Calculations with VASP at the LDA level are used to find the biaxial strain in the (001) plane at which K2PtSeS (Pmmm) has a density of 5.421 g/cm³ ± 0.010 g/cm³. The permitted settings are -2.4, -1.6, -0.8 and 0 %. No other values can be requested.

Run 1: 0 %, result 5.338 g/cm³. The current value is too low. Since stretching a crystal usually lowers its density, the next setting is -0.8 %, which gives 5.397 g/cm³. The last step moved in the right direction but not far enough. The next run, at -2.4 %, gives 5.517 g/cm³. The target lies between the results at -2.4 % and -0.8 %. The next run, at -1.6 %, gives 5.457 g/cm³. Result: no setting within the tolerance. Neighbouring settings -1.6 % and -0.8 % give values on either side of 5.421 g/cm³. The nearer one is -0.8 %, at 5.397 g/cm³. Interpolating linearly, 5.421 g/cm³ would be reached at about -1.12 %.